At what pressure does WSiO5 (I4mm) reach a change in volume per atom of −5.92 %, within 0.40 %? I worked it out with PBEsol calculations in SIESTA. Runs are only possible at 5, 10, 15 and 20 GPa, so I'll stick to those.

At 20 GPa the first calculation gives −11.50 %. A run at one limit of the range gave a value that is too low. The search can only move inward from there. Next comes 10 GPa, with a result of −6.01 %. That meets the target within the tolerance, after two runs.